## Searching crystals that contain indium for a target maximum zone-centre phonon frequency without LO shift

The question here is which of 9 crystals that contain indium has a maximum zone-centre phonon frequency without LO shift of 178.7 cm⁻¹, within 20.0 cm⁻¹. The maximum zone-centre phonon frequency without LO shift is calculated with PET-MAD-S 1.6 in UPET 0.3.1, one candidate at a time. The table below lists the volume per atom of each candidate, taken from earlier calculations.

\begin{tabular}{lrr}
\hline
candidate & structure & volume per atom (Å³) \\
\hline
Sc3Al2InN6 & P3m1 & 13.20 \\
AlInSbN & P3m1 & 21.57 \\
Lu2InN3 & I4/mmm & 12.95 \\
AgInTe2 & R3m & 34.12 \\
Ga5InSb6 & Cm & 29.92 \\
GaIn3As2N2 & Pmm2 & 20.04 \\
AlGa3In2N6 & P3m1 & 12.55 \\
Al3GaInAs5 & R3m & 23.96 \\
InBAsP & Pmm2 & 18.92 \\
\hline
\end{tabular}

Earlier results for crystals that contain indium show that those with a larger volume per atom mostly have a lower maximum zone-centre phonon frequency without LO shift. This guides the choice of the next candidate.

First we calculate InBAsP, which gives 619.0 cm⁻¹.

Since the result exceeds the target, the next choice is AgInTe2, whose volume per atom of 34.12 Å³ is larger. It yields 185.1 cm⁻¹.

The search therefore ends with this crystal.